This search aimed to find, among 12 crystals of space group R3m, one whose elastic constant C13 came within 3.00 GPa of 41.98 GPa. Each candidate was calculated in turn with PBEsol using the unnamed code. The volume per atom of each candidate was already known from earlier calculations and is listed below.

| candidate | volume per atom (Å³) |
|---|---|
| InAlSb2 | 31.78 |
| Al2AsP | 21.61 |
| HfTiC | 14.37 |
| CuAg3Ge4P4S4 | 20.47 |
| AlGa2In2P5 | 22.23 |
| AlB4As2P3 | 13.94 |
| Hf2GeSn | 21.80 |
| Hg5Se4S | 28.13 |
| NbSiC2 | 12.14 |
| TaVWC2 | 11.26 |
| Ge4TeSe3 | 23.14 |
| Cu3AgGe4P4S4 | 19.11 |

Among crystals of space group R3m, earlier results had shown that a larger volume per atom was mostly accompanied by a lower elastic constant C13. I used this to choose the next candidate.

The first candidate was Ge4TeSe3, whose elastic constant C13 came out as 29.57 GPa. Since the result was too low, the next candidate was chosen with a smaller volume per atom. This was Hf2GeSn (21.80 Å³), which gave 90.76 GPa. From the last two results, a straight line suggested a volume per atom of about 22.87 Å³. Among those left, AlGa2In2P5 was nearest at 22.23 Å³, and its result was 41.18 GPa. This crystal met the target within the tolerance, which concluded the search after three runs.